Which of the crystals of two elements has the required formation energy?

Worked exercise: from a list of 12 crystals of two elements, identify one with a formation energy of -1.02 eV/atom, give or take 0.06 eV/atom. The calculations use LDA in Quantum ESPRESSO and are done one by one.

Earlier calculations have provided the mean nearest-neighbour distance for every candidate. These are collected in the following table.

| candidate | structure | mean nearest-neighbour distance (Å) |
|---|---|---|
| Ga3Te | Fm-3m | 2.9931 |
| TiTa2 | Cmcm | 2.7809 |
| YAg2 | cubic Laves | 2.9174 |
| TaAl | P-3m1 | 2.7875 |
| Al2Pb | antifluorite | 2.9212 |
| Ti2N | rutile | 2.0427 |
| FeS | P4/nmm | 2.1254 |
| ZrSe2 | CdI2 type | 2.6568 |
| NbMo2 | P-3m1 | 2.7203 |
| WP | WC type | 2.4340 |
| Mg2Ge | antifluorite | 2.7216 |
| TaP | WC type | 2.4996 |

Previous results for crystals of two elements suggest that a larger mean nearest-neighbour distance generally accompanies a higher formation energy. The choice of candidate is guided by this.

The search opens with Ga3Te, which gives 0.13 eV/atom.

To bring the value down, we move to TaP, whose mean nearest-neighbour distance of 2.4996 Å is smaller. Its result is -1.04 eV/atom.

This is the crystal that meets the target of -1.02 eV/atom, and we stop after two runs.